We want the share of P replaced by As at which the mean nearest-neighbour distance of Ga3P2N (Cmc2_1) comes to 2.1117 Å, give or take 0.0020 Å. Calculations with PBEsol in VASP should tell us. The choice is restricted to the settings we can actually run, which are 0, 25, 50, 75 and 100 %.

We start at 25 % and get 2.1035 Å. This falls short of the target, but from one run the direction is unclear. A run at 75 % gives 2.1206 Å. A straight line through the last two runs reaches the target at about 49 %. The nearest available setting is 50 %, which gives 2.1125 Å. Close enough to the target of 2.1117 Å, so we are done after three runs.